To find a crystal with a minimum direct gap of 4.28 eV (tolerance 0.10 eV) among 12 crystals of space group C2/m, we calculated candidates individually with r2SCAN+D3(BJ) in the unnamed plane-wave code. Values of the volume per atom from earlier calculations are available for all candidates and are collected in the table below.

\begin{tabular}{lr}
\hline
candidate & volume per atom (Å³) \\
\hline
MgAs2O6 & 12.0 \\
BiAsTe3 & 32.0 \\
C11F7 & 12.1 \\
Sn2O3 & 15.8 \\
Sc2S3 & 21.0 \\
Sb2S3 & 25.5 \\
Ba2LaTaO6 & 16.0 \\
ZnCdCl4 & 22.9 \\
MgCdH4O4 & 8.8 \\
InSbS & 29.6 \\
BiCl & 31.4 \\
AlCl3 & 22.2 \\
\hline
\end{tabular}

The choice of the next candidate was based on earlier results for crystals of space group C2/m, in which a larger volume per atom mostly accompanies a smaller minimum direct gap.

1. The first candidate, InSbS, gives a minimum direct gap of 1.60 eV.
2. With the value below the target, we turned to Ba2LaTaO6, whose volume per atom is smaller at 16.0 Å³, giving 4.26 eV.

This crystal is therefore the one sought, and the search ended after two runs.